Biaxial strain in the (0001) plane required for a target band gap in LiF (wurtzite)

At which biaxial strain in the (0001) plane does the band gap of LiF (wurtzite) reach 7.437 eV, within 0.020 eV? This is answered with PBEsol calculations in Quantum ESPRESSO. Runs are available only at -2, -1, 0, +1 and +2 %.

First run, at 0 %: 7.591 eV. The value is too high, and one run does not show the direction. A second run at +1 % gives 7.506 eV. By a linear estimate the target lies at about +1.8 %. The next run is at the nearest available setting, +2 %: 7.435 eV. The result lies within tolerance. Total: three runs.